For CuAu3 (Cu3Au type), the biaxial strain in the (001) plane is changed until the mean nearest-neighbour distance comes to 2.847 Å, within 0.001 Å. Method: PET-OMat-S. Program: UPET. Runs are available only at 0, +0.5, +1 and +1.5 %.

First run: 0 %, giving 2.856 Å. First run: extreme setting, value too high. Remaining settings lie on one side. Run at +1 % gives 2.847 Å. This meets the target of 2.847 Å. No further runs.